Among 13 films that contain tellurium, the one with a minimum direct gap of 1.187 eV, within 0.080 eV, was sought. The minimum direct gap was calculated for one candidate at a time with HSE06 in the unnamed plane-wave code. The mean nearest-neighbour distance of each candidate, as known from earlier calculations, is listed in the following table.

```
candidate	crystal structure	film	mean nearest-neighbour distance (Å)
Mg2Zn3TeSe4(11-20)	R3m	6.2 Å	2.4742
Zn4BeTe2Se3(100)	Imm2	4.0 Å	2.3727
Ga2GeTe(110)	I-42d	16.8 Å	2.5165
ZnTe(11-20)	P6_422	5.0 Å	2.5801
Sc2TeS2(010)	Immm	7.6 Å	2.5805
Sn2Te5(100)	C2/m	17.5 Å	2.8420
Zn4CdTe4Se(100)	Imm2	8.6 Å	2.5613
ZnCd4Te4Se(100)	I-4m2	6.7 Å	2.6979
Ag2SnTe2Se(010)	Cmc2_1	13.4 Å	2.6799
LaBiTeO2(100)	I4mm	4.0 Å	2.3349
In2GeTe(110)	I-42d	9.0 Å	2.6937
HgZnTe2(110)	I-42d	6.7 Å	2.6531
MgAg2GeTe4(100)	I-42m	12.7 Å	2.6386
```

Earlier results for films that contain tellurium show that those with a larger mean nearest-neighbour distance mostly have a smaller minimum direct gap. This relation was used to guide the choice of candidates.

The search was begun with HgZnTe2(110), for which 1.943 eV was obtained. A crystal with a larger mean nearest-neighbour distance was needed after this high value, and ZnCd4Te4Se(100), at 2.6979 Å, was calculated, giving 2.061 eV. Against the rule of thumb, ZnCd4Te4Se(100) led away from the target. The mean nearest-neighbour distance is thus not the sole factor, and further candidates were considered. As the value exceeded the target, Sn2Te5(100), whose mean nearest-neighbour distance is larger at 2.8420 Å, was calculated next and gave 1.261 eV. With this, the sought crystal was found after three runs in total.